## Finding a crystal with a wanted minimum direct gap among crystals that contain aluminium

This search goes through 8 crystals that contain aluminium to find one with a minimum direct gap of 1.40 eV, within 0.04 eV. The minimum direct gap is calculated with LDA in CP2K 2026.2, one candidate at a time. Since the mean nearest-neighbour distance of each candidate was calculated earlier, we can list it right away:

```
candidate     structure  mean nearest-neighbour distance (Å)
ScAl3N4           P-43m                                 1.92
AlGa2InAs2P2         Pm                                 2.40
Al5GaAs3P3         P3m1                                 2.38
GaAlAs2          Pmc2_1                                 2.43
InAlN2           Pca2_1                                 1.94
Al4SbAs3           P3m1                                 2.47
Al4SbAsP2         P-42m                                 2.42
Al3GaS6              Cm                                 2.27
```

What do earlier results for crystals that contain aluminium tell us? Mostly, a larger mean nearest-neighbour distance goes together with a smaller minimum direct gap, and we will let this guide the choice.

Starting with Al4SbAs3, the calculation yields 0.68 eV. That falls short, so the next candidate is Al3GaS6, with a smaller mean nearest-neighbour distance of 2.27 Å. Its result is 1.61 eV. Using a straight line through the two latest results, the estimate is a mean nearest-neighbour distance of about 2.32 Å. Of the candidates left, Al5GaAs3P3 (2.38 Å) is closest, and its result is 1.51 eV. Because the result is too high, we choose AlGa2InAs2P2, whose mean nearest-neighbour distance of 2.40 Å is larger. Its result is 0.86 eV. So far the search has not found a match. From the results and the rule that guided the search, the crystal we want should have a mean nearest-neighbour distance between 2.38 Å and 2.40 Å, yet none of the remaining candidates falls in that range. The closest result came from Al5GaAs3P3, with 1.51 eV.